### A target volume per atom sought within crystals of three elements

Which of 10 crystals of three elements has a volume per atom of 20.3 Å³, to within 0.4 Å³? Candidates are calculated one after another with rSCAN in GPAW. For all candidates, the mean atomic mass is available in advance, as shown below.

```
candidate         structure  mean atomic mass (u)
LiBeSb               P4/nmm                  45.9
YNiBi          half-Heusler                 118.9
NbFeSb         half-Heusler                  90.2
CaTiO3     cubic perovskite                  27.2
VW2N3                 P-6m2                  76.8
Al2WMo                 C2/m                  83.4
HfRhSb         half-Heusler                 134.4
Li4RhH4                I4/m                  15.0
RbCdF3     cubic perovskite                  51.0
TaW2Mo              Heusler                 161.1
```

The search is guided by earlier results for crystals of three elements: in these, a higher mean atomic mass is mostly accompanied by a larger volume per atom.

For the first candidate, RbCdF3, the calculation yields 17.1 Å³. Too low. The search turns to Al2WMo, whose mean atomic mass of 83.4 u is higher, and finds 15.1 Å³. The result for Al2WMo moved away from the target, contrary to the rule of thumb, which shows that the mean atomic mass alone does not decide the outcome. The search continues. With the value too low, HfRhSb is chosen next for its higher mean atomic mass of 134.4 u. The calculation returns 20.5 Å³. This crystal therefore meets the target of 20.3 Å³ within the tolerance and is the one sought.